The question is simple: for which pressure does the volume per atom of Si2SnC (Pmm2) come to 16.145 Å³, within a margin of 0.070 Å³? Calculations with PBE in the unnamed plane-wave code supply the answer. The choice is limited, as the calculations can be carried out only at 0, 3, 6, 9 and 12 GPa.

The first run, at 6 GPa, gives 16.763 Å³.

So far the value is too high. Since pressure lowers the volume per atom, the next setting to try is 9 GPa, which gives 16.372 Å³.

The linear estimate from the two latest runs is about 10.7 GPa. Running at 12 GPa, the nearest possible setting, gives 16.021 Å³.

The search ends without a match. The target of 16.145 Å³ lies between the results for 9 GPa and 12 GPa, which are neighbouring settings, but neither comes within the tolerance. The closer of the two is 12 GPa, at 16.021 Å³, and a straight line between the two results would reach the target at about 10.9 GPa.